Which biaxial strain in the (001) plane gives C (diamond) a minimum direct gap of 4.951 eV within 0.050 eV? Runs with PBEsol in GPAW 26.7.0 answer this. Of all settings, only 0, +1.2, +2.4 and +3.6 % can be used for runs.

Starting at 0 %, the result is 5.580 eV.

With the value from the extreme setting too high, the search moves inward to +1.2 %, which gives 5.255 eV.

A straight line through the last two results points to about +2.3 %. The nearest setting, +2.4 %, gives 4.948 eV.

That matches 4.951 eV within tolerance, and the search stops here, after three runs.